For BN (P6_3/mmc), we look for the biaxial strain in the (0001) plane at which the band gap equals 3.264 eV within a tolerance of 0.020 eV. The answer is found by running LDA calculations in GPAW 26.7.0 at several settings. The crystal structures used here had already been relaxed with r2SCAN+rVV10 before these calculations were run. Runs can be carried out at -1.5, 0, +1.5 and +3 % and at no other settings.

The initial run is made at 0 % and gives 3.378 eV. Being too high, this first value calls for a second run to find the direction. At +1.5 % the result is 3.269 eV. As this lies within the tolerance of the target, the search ended at this point.